# Screening crystals of space group C2/m that contain oxygen for a specified maximum zone-centre phonon frequency without LO shift

Find, among 10 crystals of space group C2/m that contain oxygen, one with a maximum zone-centre phonon frequency without LO shift of 609.2 cm⁻¹ within 9.0 cm⁻¹. Each candidate is calculated in turn with r2SCAN in the unnamed code.

Below, bulk modulus for each candidate, taken from earlier calculations.

<table>
<tr><th>candidate</th><th>bulk modulus (GPa)</th></tr>
<tr><td>Sr4GeSnO8</td><td>130</td></tr>
<tr><td>Rb2CuAuO2</td><td>22</td></tr>
<tr><td>Si3GeO8</td><td>296</td></tr>
<tr><td>Mg2ZnHg3O6</td><td>111</td></tr>
<tr><td>MgTa2O6</td><td>123</td></tr>
<tr><td>ZnSnO3</td><td>139</td></tr>
<tr><td>InCu7O4</td><td>91</td></tr>
<tr><td>ScIn2Cu3O6</td><td>142</td></tr>
<tr><td>TiO2</td><td>200</td></tr>
<tr><td>GeSn3O8</td><td>215</td></tr>
</table>

Guide: in earlier results for crystals of space group C2/m that contain oxygen, the maximum zone-centre phonon frequency without LO shift is mostly higher where the bulk modulus is higher.

The search begins with Mg2ZnHg3O6, giving 674.1 cm⁻¹. This is too high, so a crystal with a lower bulk modulus comes next: InCu7O4, with a bulk modulus of 91 GPa. It gives 656.6 cm⁻¹. The last two results, on a straight line, meet the target at a bulk modulus of about 37 GPa. Nearest among those left: Rb2CuAuO2, 22 GPa, giving 609.2 cm⁻¹. Its value matches 609.2 cm⁻¹ within the tolerance, so this is the crystal looked for.